## The density of crystals of space group Cmmm and the selection of a candidate

The question was which of 12 crystals of space group Cmmm had a density of 5.87 g/cm³, within 0.40 g/cm³. The density was calculated with LDA in VASP 6.6.1, one candidate at a time.

The table below lists the mean atomic mass of the candidates, which was known before the search began.

```
candidate  mean atomic mass (u)
ZnAg                      86.62
LiMg                      15.62
CsO2                      54.97
TaRu                     141.01
YNi4Si                    58.63
TaV                      115.95
WMo                      139.90
Nb3Pd                     96.28
Ge                        72.63
NbTc                      94.95
Ta2O5                     63.13
Nb8N5                     62.56
```

Previous results had indicated that, among crystals of space group Cmmm, a higher mean atomic mass usually meant a higher density, and candidates were chosen with this in view.

For ZnAg, the first candidate, the density was 9.70 g/cm³. As the value was above the target, CsO2 was calculated next, having a lower mean atomic mass, 54.97 u. It gave 5.10 g/cm³. By a linear estimate through the last two results, the target lay at a mean atomic mass of about 60.27 u. Of those not yet calculated, YNi4Si, at 58.63 u, came closest. It gave 7.65 g/cm³. After three runs, the search was brought to a close with no crystal found. The results gathered up to that point, read according to the guiding rule, placed the mean atomic mass of the sought crystal between 54.97 u and 58.63 u. No remaining candidate had a value in that interval, and the closest result had been 5.10 g/cm³ for CsO2.